Finding the pressure that gives Si7Ge (Pmm2) a target change in volume per atom

For Si7Ge (Pmm2), we search for the pressure that gives a change in volume per atom of -1.67 % within 0.20 %, using rSCAN in GPAW 26.7.0. Runs exist only at the following settings: 1, 2, 3 and 4 GPa.

A first run at 1 GPa returns -1.03 %. A value that is too high at the outermost setting leaves only one direction open. The search therefore tries 2 GPa next and obtains -2.01 %. The search ends without a match. The target of -1.67 % lies between the results for the neighbouring settings 1 GPa and 2 GPa, yet both miss the tolerance. Of the two, 2 GPa comes closest with -2.01 %. Linear interpolation puts the target at roughly 1.7 GPa.